Using MACE-MPA-0+D3(BJ) in MACE, the surface energy of 11 films that contain antimony is calculated one at a time until one comes to 0.55 J/m², within 0.01 J/m².

The table below lists the mean nearest-neighbour distance for each candidate, taken from earlier calculations.

| candidate | crystal structure | film | mean nearest-neighbour distance (Å) |
|---|---|---|---|
| Ga4CdSb4S(11-20) | R3m | 6.4 Å | 2.5508 |
| GaIn2Sb2As(010) | Cm | 4.5 Å | 2.5803 |
| In6SbAs2P3(10-10) | P31m | 6.4 Å | 2.5678 |
| Li2NbSbO6(11-20) | R-3 | 7.7 Å | 1.9224 |
| NaSbO2(110) | C2/c | 9.2 Å | 2.0716 |
| Al4SbAs3(010) | Cm | 6.2 Å | 2.4521 |
| In3SbAsP(100) | Imm2 | 8.7 Å | 2.6176 |
| Al3Sb2As(11-20) | P3m1 | 8.5 Å | 2.5415 |
| PbSbS2Br(100) | C2/m | 6.8 Å | 2.6450 |
| Al3GaSbAs3(010) | Cm | 10.2 Å | 2.4583 |
| GaInSb2(100) | Pmn2_1 | 8.8 Å | 2.6948 |

Earlier results for films that contain antimony show that those with a larger mean nearest-neighbour distance mostly have a lower surface energy, so I used that to guide the choice.

First came In3SbAsP(100). Its surface energy came out at 0.62 J/m². The value is too high, so the next choice was GaInSb2(100), whose mean nearest-neighbour distance is larger at 2.6948 Å. It came out at 0.55 J/m². Since that is close enough to 0.55 J/m², this crystal is the one the search was meant to find, and the search ends after two runs.